Screening crystals that contain aluminium for a chosen density

Which of 9 crystals that contain aluminium has a density of 3.00 g/cm³, within 0.20 g/cm³? The search answers this by calculating one candidate at a time with PBE in VASP 6.6.1.

The table below lists the known mean atomic mass of each candidate.

| candidate | structure | mean atomic mass (u) |
|---|---|---|
| LaAl3N2 | P-3m1 | 41.31 |
| ZrAl3B3N | I-4m2 | 27.33 |
| Al6W | P4mm | 49.39 |
| AlW | R-3m | 105.41 |
| Al5P2 | I-4m2 | 28.12 |
| AlB2Sb3 | P6/mmm | 68.98 |
| Rb3AlAs2 | P6/mmm | 72.20 |
| ErAlF2 | P4/mmm | 58.06 |
| Al4CoRu3 | Im-3m | 58.76 |

Among crystals that contain aluminium, a higher mean atomic mass mostly goes with a higher density. The search uses this to pick candidates.

1. The first candidate is AlW. Its density comes out as 11.10 g/cm³.
2. The target is lower than this. A lower mean atomic mass is needed. LaAl3N2, with 41.31 u, yields 3.46 g/cm³.
3. The last two results define a straight line. It reaches the target at a mean atomic mass of about 37.45 u. Al5P2 is nearest among those left, at 28.12 u, and it gives 2.26 g/cm³.

This search found no crystal that meets the target of 3.00 g/cm³. After three runs, the expected mean atomic mass lies between 28.12 u and 41.31 u. None of the candidates not yet tried has a value there. The closest result came from LaAl3N2, at 3.46 g/cm³.